# Target formation energy in crystals that contain indium

The target is a formation energy of -1.329 eV/atom, within 0.090 eV/atom. The candidates are 13 crystals that contain indium. They are calculated one after the other with PBE in VASP 6.6.1. The mean nearest-neighbour distance of every candidate has been calculated before. These values appear in the table.

| candidate | structure | mean nearest-neighbour distance (Å) |
|---|---|---|
| InBiO3 | R32 | 2.25 |
| InNi2Sb | Pmma | 2.59 |
| AlGaIn4As2P4 | Cm | 2.48 |
| In2SbAs3 | P-6m2 | 2.90 |
| SrAl2In2 | Imm2 | 2.90 |
| In4SbAs2N | Pm | 2.46 |
| Al2In2SiO8 | C2/m | 1.88 |
| AlGa3In2P6 | C2 | 2.42 |
| VInO4 | Cmmm | 1.93 |
| BaIn2SbP | P6_3mc | 2.91 |
| ScAlInBiO6 | R3 | 2.05 |
| GaInSbN | P222_1 | 2.30 |
| In2NiSn | P4/mmm | 2.86 |

The choice is guided by earlier results. For crystals that contain indium, a larger mean nearest-neighbour distance mostly means a higher formation energy.

1. For the first candidate, Al2In2SiO8, the formation energy is -2.215 eV/atom.
2. Below target. We move to a larger mean nearest-neighbour distance and calculate InBiO3, at 2.25 Å. This gives -1.325 eV/atom.

The result matches the target within the tolerance. The search ends with this crystal after two runs.